**The volume per atom of crystals of space group I4/mmm: a screening study**

Which of 12 crystals of space group I4/mmm has a volume per atom of 25.621 Å³, within 0.800 Å³? The volume per atom is calculated with PBE in CP2K, one candidate at a time. The candidates and their known mean atomic mass are as follows.

| candidate | mean atomic mass (u) |
|---|---|
| AgRu3 | 103 |
| YAg2 | 102 |
| CaReBiSb | 139 |
| LaPt2Si2 | 117 |
| Al2Mo | 50 |
| Na2NiO2 | 27 |
| Bi4P | 173 |
| Ba2Bi | 161 |
| Al2Ru | 52 |
| Ca2Bi | 96 |
| Na2Li3F5 | 16 |
| Al3W | 66 |

As a guide, earlier data on crystals of space group I4/mmm show that the volume per atom is mostly larger for those whose mean atomic mass is higher.

1. First, AgRu3 is calculated. Its volume per atom is 14.720 Å³.
2. The result is too low. The next candidate, Ba2Bi, has a higher mean atomic mass (161 u) and gives 47.583 Å³.
3. The linear estimate from the last two results is a mean atomic mass of about 122 u. LaPt2Si2, with 117 u, is the nearest remaining candidate. Its result is 18.616 Å³.
4. From a straight line through the last two results, the target corresponds to a mean atomic mass of about 128 u. The nearest candidate left is CaReBiSb, with 139 u. It gives 25.234 Å³.

This lies inside the tolerance, which identifies this crystal as the one sought.